## Finding the pressure that gives H5C9SClO (P-1) a chosen minimum direct gap

At which pressure does the minimum direct gap of H5C9SClO (P-1) reach 1.642 eV, within 0.010 eV? We answer this with mBJ calculations in VASP 6.6.1. We take the crystal structures from relaxations carried out beforehand with HSE06+D3. The calculations cover only the settings 0, 1, 2, 3 and 4 GPa.

The search opens with a run at 0 GPa. It yields 1.840 eV.

An extreme setting starts the search, and its result exceeds the target. This leaves candidates on one side only. Among them, 2 GPa comes next and gives 1.696 eV.

A linear estimate from the last two runs places the target near 2.8 GPa. We run at 3 GPa, the closest available setting, and obtain 1.645 eV.

This lies within the tolerance, and the search ends after three runs.